The aim is to find the share of Mo replaced by W at which the lattice parameter a of HfMoCN (P3m1) reaches 3.010 Å, to within 0.002 Å. Calculations with MACE-MPA-0 in MACE 0.3.16 are used for this. Only the following settings can be calculated: 0, 33.3, 66.7 and 100 %.

The search starts at 66.7 %, which gives 3.026 Å. Too high, but a single run cannot show which way to go. A second run at 100 % gives 3.009 Å. That meets the target of 3.010 Å within the tolerance, and the search stops after two runs. By interpolation between the runs, the setting for exactly 3.010 Å is about 98.0 %.